Calculations with PBE in VASP are used to find out at which strain along [100] under uniaxial stress the density of Ru11Mo (Pmm2) equals 11.941 g/cm³, within 0.009 g/cm³. Only the following settings are available for runs: 0, +1, +2 and +3 %.

At 0 %, the starting point, the result is 12.007 g/cm³. At this stage the value is too high. Physics helps with the next step: stretching a crystal usually lowers its density. We therefore choose +1 %, which gives 11.945 g/cm³. Since this is within the tolerance, the search is finished after two runs.